Among 15 films with (100) faces that contain oxygen, we seek one whose ionisation energy is 8.565 eV, to within 0.100 eV. Runs in VASP with PBE give the ionisation energy candidate by candidate. The mean nearest-neighbour distance of each candidate is known from earlier calculations and appears below.

| candidate | crystal structure | film | mean nearest-neighbour distance (Å) |
|---|---|---|---|
| SiO2(100) | P4_2/mnm | 10.6 Å | 1.750 |
| Ti2O3(100) | Pnma | 3.9 Å | 1.957 |
| HgWTeO6(100) | P-42_1m | 8.0 Å | 1.873 |
| Sr2ZrTiO6(100) | I4/m | 8.5 Å | 2.062 |
| TiO2(100) | rutile | 9.3 Å | 1.856 |
| HfTiO4(100) | P-42_1m | 7.1 Å | 1.916 |
| LuTiClO3(100) | C2/m | 14.3 Å | 2.043 |
| CsClO3(100) | Pmn2_1 | 6.6 Å | 1.841 |
| Mg5CdO6(100) | C2/m | 13.9 Å | 2.095 |
| HfO2(100) | Pca2_1 | 5.3 Å | 1.992 |
| NbAlO4(100) | C2/m | 17.5 Å | 1.871 |
| ZnSnO3(100) | C2/m | 6.3 Å | 1.981 |
| Na2HgO2(100) | I4/mmm | 6.9 Å | 2.078 |
| Sr2ZrSnO6(100) | I4/m | 8.7 Å | 2.132 |
| Mg2Zn3O5(100) | C2/m | 13.6 Å | 2.084 |

The choice follows a trend seen in earlier results for films with (100) faces that contain oxygen. Those with a larger mean nearest-neighbour distance mostly have a lower ionisation energy.

The candidate CsClO3(100) goes first and gives 6.337 eV. That is too low, so the next candidate has a smaller mean nearest-neighbour distance: SiO2(100), at 1.750 Å. It gives 8.584 eV. After two runs, SiO2(100) gives 8.584 eV and meets the target of 8.565 eV.